Finding a target ionisation energy among films that contain germanium

We search 13 films that contain germanium for one whose ionisation energy equals 8.47 eV within 0.10 eV. Each candidate in turn gets a calculation with HSEsol in VASP. The crystal structures come from an earlier relaxation with PBE.

We know the band gap of each candidate from earlier calculations, and the table shows these values.

| candidate | crystal structure | film | band gap (eV) |
|---|---|---|---|
| MgGeO3(001) | C2/c | 10.3 Å | 3.7 |
| Si5Ge(11-20) | P3m1 | 3.9 Å, H-capped | 2.8 |
| GeSe2(110) | I-42d | 12.9 Å | 2.3 |
| Si2Ge3Sn(100) | I-4m2 | 4.1 Å, H-capped | 2.1 |
| GeSnSb2Te5(010) | Cm | 12.4 Å | 0.8 |
| Ge6Sb2N4O3(110) | – | 9 Å, Sb at the surface | 0.9 |
| GeO2(0001) | P3_121 | 9.6 Å | 5.1 |
| ZrGeO4(100) | I-4m2 | 5.8 Å | 4.1 |
| SiGeO4(001) | P2_1/c | 9.4 Å | 4.5 |
| Ge3TeSeS(010) | Cm | 10.0 Å | 1.1 |
| Ge6As2N4O3(110) | – | 9 Å, As at the surface | 0.9 |
| Si2Ge(11-20) | P3m1 | 3.9 Å, H-capped | 2.8 |
| SiGe(001) | Pnma | 3.4 Å, H-capped | 2.1 |

Among films that contain germanium, a larger band gap mostly goes with a higher ionisation energy, as earlier results show. The search uses this to choose its candidates.

The search starts with ZrGeO4(100), whose ionisation energy comes out as 7.61 eV. The value falls short, so the search moves to a larger band gap. GeO2(0001), at 5.1 eV, returns 9.66 eV. A straight line through the last two results puts the target at a band gap of about 4.5 eV. Among the crystals left, SiGeO4(001) comes nearest with 4.5 eV, and it gives 8.50 eV. So the search ends here, with the crystal it looks for.